At what pressure does the lattice parameter a of CuSn3O4 (P4mm) come to 3.8318 Å (within 0.0020 Å)? To find out, we ran rev-vdW-DF2 calculations in VASP. The available settings are 0, 1.5, 3 and 6 GPa, and no others can be run.

The first run, at 3 GPa, gives 3.8187 Å. Given that pressure usually shortens the lattice parameters, and with the last value too low, the search moves on to 0 GPa. That run gives 3.8439 Å.

A straight line through the last two runs reaches the target at about 1.4 GPa. The nearest available setting is 1.5 GPa, which gives 3.8313 Å. This is close enough to the target of 3.8318 Å, which ends the search after three runs.